# Setting the biaxial strain in the (0001) plane to obtain a target density for PtSn (NiAs type)

The task is to find the biaxial strain in the (0001) plane at which PtSn (NiAs type) has a density of 12.748 g/cm³, to within 0.040 g/cm³, using calculations with optB88-vdW in VASP 6.6.1. The calculations in this exercise can only be run at the following settings: -3.6, -2.4, -1.2 and 0 %.

We begin with a run at -2.4 %, which gives 12.857 g/cm³.
Our current result is too high, and we know that stretching a crystal usually lowers its density. This tells us which side of the range to search, and the next run, with -1.2 %, gives 12.671 g/cm³.
The search ends without a match. The neighbouring settings -2.4 % and -1.2 % give results on either side of the target of 12.748 g/cm³, but neither falls within the tolerance. The closer of the two is -1.2 %, with 12.671 g/cm³, and a straight line between the two results would reach the target at about -1.7 %.